I want the share of Ti replaced by Sc at which Ti (hcp) has a Young's modulus of 100.23 GPa, to within 2.00 GPa. The runs are PBEsol calculations in VASP. My calculations are restricted to 0, 50, 87.5 and 100 %, so the answer has to come from those runs.

The first setting I try is 100 %. Result: 86.11 GPa. With the first run at an end of the range and its value too low, only settings on one side remain. I tried 87.5 % and got 90.63 GPa.

From a straight line through the last two runs the target should lie at about 61 %. At 50 %, the closest I can use, I get 98.92 GPa. Close enough to 100.23 GPa. I stop the search after three runs.